**Screening of crystals of space group I-4m2 for a chosen minimum direct gap**

The question is which of 10 crystals of space group I-4m2 has a minimum direct gap of 1.4 eV, within 0.1 eV. The minimum direct gap is calculated with WC in SIESTA 5.4.2, one candidate at a time. Known values of the mean nearest-neighbour distance from earlier calculations are listed for all candidates.

| candidate | mean nearest-neighbour distance (Å) |
|---|---|
| Si2Ge3Sn | 2.467 |
| Zn3TeS2 | 2.407 |
| ZrHfSi2O8 | 1.717 |
| HfGeO4 | 1.951 |
| Mg5Se4S | 2.560 |
| MgZn2SeS2 | 2.392 |
| Al2AgAsSe2 | 2.478 |
| HfSi2SnO8 | 1.720 |
| Cd2HgTe3 | 2.802 |
| AlGa2Sb3 | 2.666 |

Among crystals of space group I-4m2, a larger mean nearest-neighbour distance mostly goes with a smaller minimum direct gap. Earlier results show this. The search uses it as a guide.

AlGa2Sb3 is calculated first. It gives 0.4 eV. The value lies below the target. So the next candidate should have a smaller mean nearest-neighbour distance. Zn3TeS2 is chosen, at 2.407 Å. Its result is 1.2 eV. Linear estimate: mean nearest-neighbour distance of about 2.342 Å. Nearest remaining candidate: MgZn2SeS2, at 2.392 Å. Result: 2.0 eV. Outcome: no crystal found. Range expected for the mean nearest-neighbour distance: 2.392 Å to 2.407 Å. This range follows from the results so far and the search rule. No untried candidate lies within it. Closest result: 1.2 eV, obtained for Zn3TeS2. Runs made in total: three runs.